### Finding the share of Ni replaced by Pd that gives FeCo2Ni5 (Pm) the wanted volume per atom

At which share of Ni replaced by Pd does the volume per atom of FeCo2Ni5 (Pm) reach 11.68 Å³, within 0.10 Å³? To answer this, we ran PBEsol calculations in VASP. The available runs cover 0, 40, 60, 80 and 100 %, and nothing in between or beyond.

We start at 80 %, which gives 12.82 Å³. This is too high. A single run can't tell us which way to move, so the next run is at 60 %, giving 12.23 Å³. Going by a straight line through the last two runs, the target should be at about 41 %. Running at the nearest setting, 40 %, gives 11.70 Å³. That is within the tolerance, so the search stops here.